Which of 8 films with (110) faces has an electron affinity of 1.377 eV, within 0.090 eV? The electron affinity is calculated with HSE06 in Quantum ESPRESSO, one candidate at a time. All calculations start from structures relaxed earlier with r2SCAN. Earlier calculations give the band gap of each candidate:

```
candidate,crystal structure,film,band gap (eV)
LaVO4(110),I4_1/amd,5.3 Å,4.840
NaHS(110),P2_1/m,8.7 Å,4.245
Si(110),Ia-3,"9.3 Å, H-capped",1.180
BP(110),zinc blende,20.8 Å,1.164
LiCl(110),rock salt,9.0 Å,6.147
Ba2S3(110),I4_1md,8.3 Å,3.168
NbN(110),I4_1md,6.1 Å,0.650
SrH2(110),fluorite,8.3 Å,2.607
```

Earlier results for films with (110) faces show that those with a larger band gap mostly have a smaller electron affinity. This guides the choice of candidates. For NaHS(110), the first candidate, the electron affinity is 1.488 eV. Too high. A crystal with a larger band gap is chosen, LaVO4(110) (4.840 eV), and gives 3.325 eV. Contrary to the rule of thumb, LaVO4(110) lies further from the target. Factors other than the band gap play a part. The search goes on. Since the value is above the target, the search moves to a larger band gap. LiCl(110), at 6.147 eV, yields 1.358 eV. The search ends with this crystal.